### Biaxial strain in the (0001) plane needed to reach a target mean nearest-neighbour distance for Cu3TeSe2 (P3m1)

Using VASP with PBEsol, we look for the biaxial strain in the (0001) plane at which the mean nearest-neighbour distance of Cu3TeSe2 (P3m1) comes to 2.4152 Å, to within 0.0010 Å. Runs are possible only at -1, 0, +1 and +2 %.

First run: 0 %, giving 2.4241 Å.

It is known that stretching a crystal usually moves its atoms apart. With the current value too high, that points to -1 %, and the run there gives 2.4153 Å. The target of 2.4152 Å is met within the tolerance, and the search is complete after two runs.